Searching crystals of four elements for a target effective hole mass

To find which of 9 crystals of four elements reaches an effective hole mass of 4.304 mₑ within 0.060 mₑ, the candidates are calculated one after another with VASP 6.6.1 at the PBEsol level. The structures had been optimised beforehand with PBE, a different method from that of the present calculations. Earlier calculations provide the band gap for every candidate, as summarised below.

```
candidate   structure  band gap (eV)
MgSnPb4Te6      P-3m1            0.6
YAl3B2N6         P3m1            2.3
BaCaCl2F2        R-3m            3.2
Mg4SiGe3N8         P1            2.9
Al2GaInN4          Pm            1.5
MgZn2GeO4       P-42m            1.0
MgZn3CdTe5        R3m            0.7
Al4SbAsP2          Cm            0.7
Al3InB2N6        P3m1            1.0
```

Earlier results for crystals of four elements show that those with a larger band gap mostly have a larger effective hole mass, and this trend guided the choice of candidates. Beginning with Al3InB2N6, one obtains an effective hole mass of 0.705 mₑ. The value lies below the target, which points to a candidate whose band gap is larger. For BaCaCl2F2, with 3.2 eV, the result is 4.275 mₑ. As this result meets the target within the tolerance, this crystal is the one being looked for, and the search was complete after two runs.